**Finding a crystal with a wanted band gap among crystals that contain magnesium**

Which of 13 crystals that contain magnesium has a band gap of 5.818 eV, within 0.200 eV? We calculate the band gap for one candidate at a time with HSEsol in VASP. Before these calculations, each structure was relaxed with r2SCAN.

The mean atomic mass is already known for each candidate.

| candidate | mean atomic mass (u) |
|---|---|
| Mg4Hg2SeS5 (P3m1) | 61.47 |
| MgSnO2 (P4_2mc) | 43.75 |
| CaMgO2 (Pmmn) | 24.10 |
| MgGeAs2 (P3m1) | 61.69 |
| MgZnO2 (I4_1/amd) | 30.42 |
| MgCd2Se3 (Cmc2_1) | 81.01 |
| MgS (wurtzite) | 28.18 |
| MgZn3Cl8 (P1) | 42.00 |
| MgHfAl2O6 (R32) | 35.28 |
| K3MgCd2F9 (P-3m1) | 35.83 |
| Mg3Te2Se (C2/m) | 67.85 |
| Mg3ZnCd4O8 (P1) | 44.75 |
| MgZnCdO3 (Cm) | 41.68 |

Among crystals that contain magnesium, those with a higher mean atomic mass mostly have a smaller band gap, according to earlier results. The search follows this. The first calculation, for MgS, gives a band gap of 4.420 eV. The result falls short of the target, so a lower mean atomic mass is needed. CaMgO2 has 24.10 u and gives 5.801 eV. That matches the target of 5.818 eV. The search ends here.